For Si2GeSn (Pmm2), I look for the biaxial strain in the (001) plane that brings the volume per atom to 23.95 Å³, with a tolerance of 0.04 Å³. Each run is an LDA calculation in VASP. For this question, I am limited to 0, +1, +2 and +3 %.

My first run is at 0 %. The result is 23.44 Å³. My result is too low at this point. Since stretching a crystal usually gives it more volume, the next setting should be +1 %. It gives 23.70 Å³. A straight line through the last two runs reaches the target at about +2.0 %. The nearest setting available is +2 %, which gives 23.96 Å³. That is close enough to the target of 23.95 Å³, and I stop after three runs.